**Finding the thickness of a film with (11-20) faces that gives B2PN (R3m) the wanted ionisation energy**

At what thickness of a film with (11-20) faces does B2PN (R3m) reach an ionisation energy of 4.88 eV, within 0.03 eV? To find out, I run calculations with r2SCAN in GPAW. The setup allows runs at 5.8, 7.2, 8.6 and 10.1 Å, with no settings in between or beyond these.

I start at 7.2 Å, which gives 5.21 eV.

Too high so far. Since a single run gives no direction, a second one follows at 10.1 Å, with 4.90 eV. The result is within the tolerance, so no further runs are needed. The search took two runs in total.